The task is to find which of 15 crystals of space group I-4m2 has a formation energy of -3.136 eV/atom, to within 0.100 eV/atom. The formation energy is calculated for one candidate at a time with WC in SIESTA. The mean nearest-neighbour distance of each candidate is known from earlier calculations and is listed below.

| candidate | mean nearest-neighbour distance (Å) |
|---|---|
| Zn5Se4S | 2.43 |
| GeSb2Se4 | 2.81 |
| Al2AgAsSe2 | 2.48 |
| Cd5Se4S | 2.62 |
| SrGaCuP2 | 2.59 |
| Al5AsP4 | 2.39 |
| HfGeO4 | 1.95 |
| In5AsP4 | 2.57 |
| ZrHf2TiN4 | 2.22 |
| ZrHfSi2O8 | 1.72 |
| In3SbAs2 | 2.69 |
| Cd3TeS2 | 2.59 |
| TiSi | 2.50 |
| Sc2GeTe2Se2 | 2.78 |
| MgZn2SeS2 | 2.39 |

Past results for crystals of space group I-4m2 suggest that a larger mean nearest-neighbour distance mostly means a higher formation energy, and this is used to guide the search.

We began with Cd5Se4S, which gives -0.583 eV/atom.

The value exceeds the target. We therefore moved to ZrHfSi2O8, whose mean nearest-neighbour distance is smaller at 1.72 Å, and obtained -3.333 eV/atom.

Next comes HfGeO4, chosen for its larger mean nearest-neighbour distance of 1.95 Å because the last result was too low, and it yields -2.543 eV/atom.

Outcome: no match found. The guiding rule, taken together with the results so far, places the mean nearest-neighbour distance of the required crystal between 1.72 Å and 1.95 Å. No untried candidate lies in that interval. Closest result recorded: ZrHfSi2O8, with -3.333 eV/atom.